The question here is which of 11 crystals that contain tin has a maximum instantaneous d-shell moment of 1.4 μB, within 0.1 μB. I calculated the maximum instantaneous d-shell moment for one candidate at a time with PBEsol+DMFT in w2dynamics 1.1.5 on the bands of Quantum ESPRESSO 7.5. Before these calculations, I relaxed the crystal structures with r2SCAN. DMFT describes the paramagnet at 600 K.

For each candidate, the maximum lasting d-shell moment was already available from earlier calculations. These values are as follows.

| candidate | structure | max. lasting moment of a d shell (μB) |
|---|---|---|
| CoRu5Sn6 | C2/m | 1.3 |
| CoCuAgSn | Pmmm | 0.5 |
| FeSnPb | Ima2 | 2.1 |
| Nb6InSn | Pm-3 | 0.2 |
| NiCuPd2Sn4 | C2/m | 0.1 |
| CuAuPdSn2 | P3m1 | 0.0 |
| ZrPdSn | half-Heusler | 0.0 |
| NiPdSn4 | P4/mmm | 0.1 |
| CoNi6Sn | P4/mmm | 1.5 |
| Fe2SnPb3 | Fmm2 | 2.3 |
| InNiAuSn | P3m1 | 0.1 |

The choice was guided by earlier results for crystals that contain tin, in which a larger maximum lasting d-shell moment mostly came with a larger maximum instantaneous d-shell moment.

A first calculation for NiPdSn4 gave 1.0 μB.

To bring the value up, I chose CoCuAgSn, whose maximum lasting d-shell moment is larger at 0.5 μB. Its result was 1.4 μB.

This crystal is the one that was sought, and the search ended after two runs.